We look for a formation energy of -0.603 eV/atom, within 0.010 eV/atom, among 10 crystals that contain arsenic. Each candidate gets its own PET-MAD-S 1.6+D3(BJ) calculation in UPET 0.3.1. We start from earlier calculations of the volume per atom. The table gives it for every candidate.

| candidate | structure | volume per atom (Å³) |
|---|---|---|
| AlAs | zinc blende | 22.584 |
| CdGeAs2 | I-42d | 24.857 |
| In4SbAsP2 | P-4m2 | 28.102 |
| K4Ag2BiAs | Amm2 | 31.603 |
| Ga5As3P2 | Imm2 | 21.400 |
| Al2In2AsN3 | Cm | 15.160 |
| In4SbAs3 | P-43m | 29.506 |
| Ga2In2SbAsP2 | Pm | 25.201 |
| RuAsP | Pmn2_1 | 15.485 |
| Al4GaInAs6 | P3m1 | 23.439 |

Earlier results for crystals that contain arsenic show that a larger volume per atom mostly goes with a higher formation energy. This guides the choice among these candidates.

1. We start with In4SbAs3, which gives -0.307 eV/atom.
2. Above target. We move to a smaller volume per atom and calculate Ga5As3P2, at 21.400 Å³. This gives -0.467 eV/atom.
3. The result is above the target, so we pick a crystal with a smaller volume per atom. This is RuAsP, with 15.485 Å³. It yields -0.601 eV/atom.

Its result lies within the tolerance of the target value, -0.603 eV/atom. This crystal is the one sought.